A value of the strain along [0001] under uniaxial stress is looked for at which the density of SrSb2O6 (P-31m) lies within 0.006 g/cm³ of 5.267 g/cm³. The calculations are done in UPET 0.3.1 with PET-OMat-S. It should be kept in mind that runs are possible at -3, -2, -1 and 0 % and at no other settings.

First, the calculation is run at 0 %, giving 5.230 g/cm³. A value that is too low has been obtained. As stretching a crystal usually lowers its density, the next run is made at -2 %. This run yields 5.306 g/cm³. A linear estimate from the last two runs puts the target at about -1.0 %. Since the nearest setting that can be used is -1 %, the next run is made there. It gives 5.269 g/cm³. The target is therefore met within the tolerance, and the search ends here after three runs.